Which of 12 crystals that contain selenium has a mean nearest-neighbour distance of 2.504 Å, within 0.020 Å? Candidates are calculated one at a time with rev-vdW-DF2 in VASP.

For all candidates, the mean atomic mass is known in advance, as listed below.

| candidate | structure | mean atomic mass (u) |
|---|---|---|
| Pt4Te6SeS | P3m1 | 138 |
| MoSe2 | P2_1/m | 85 |
| Hf3Se2S4 | P3m1 | 91 |
| GeSb2Te3Se | Pm | 111 |
| RhAsSe3 | C2/m | 83 |
| GeSb2Te2Se2 | R3m | 104 |
| TaPt2Se6 | C2/m | 116 |
| Mo4Te7Se | Cm | 113 |
| P8Se11O | P1 | 57 |
| GeSnTeSe | Pmn2_1 | 99 |
| Ge8Se7S | Pm | 73 |
| Sb4Te3Se3 | C2/m | 111 |

The choice of candidates is guided by earlier results for crystals that contain selenium. In these, the mean nearest-neighbour distance is mostly larger when the mean atomic mass is higher.

Starting with Sb4Te3Se3, the result is 2.903 Å. The result is above the target. A lower mean atomic mass is chosen next: P8Se11O, with 57 u, which gives 2.227 Å. The last two results, joined by a straight line, point to a mean atomic mass of about 79 u. RhAsSe3 is nearest among those left (83 u) and gives 2.490 Å. This crystal is the one that was sought. Its value matches the target of 2.504 Å within the tolerance.